Screening crystals of four elements by volume per atom

Using GFN1-xTB in tblite, we search 11 crystals of four elements for one with a volume per atom of 10.82 Å³, allowing a deviation of 0.60 Å³. Candidates are calculated one at a time.

The following table shows the known mean atomic mass of each candidate.

| candidate | mean atomic mass (u) |
|---|---|
| Al4InAs4N (R3m) | 53.64 |
| In6As3P2N (P31m) | 82.47 |
| Al3Ga2BAs6 (P31m) | 56.73 |
| Si3Ge4Sn2C (Imm2) | 62.42 |
| Si10GeSnC8 (P1) | 28.41 |
| NbSi5Ge3C3 (P3m1) | 40.60 |
| Al6As3P2N (Cm) | 38.55 |
| AlB3PN3 (Imm2) | 16.55 |
| Al3Ga2SbAs4 (I-4m2) | 64.18 |
| GaB5As2N4 (P3m1) | 27.47 |
| Ga2In2BiAs3 (P3m1) | 100.35 |

Among crystals of four elements, earlier results suggest that the volume per atom is mostly larger when the mean atomic mass is higher. The search makes use of this trend.

First, we calculate Al3Ga2SbAs4. The result is 23.37 Å³.

Since the result is above the target, we look for a lower mean atomic mass. AlB3PN3, at 16.55 u, gives 11.13 Å³.

This crystal is the one we were looking for, so the search ends after two runs.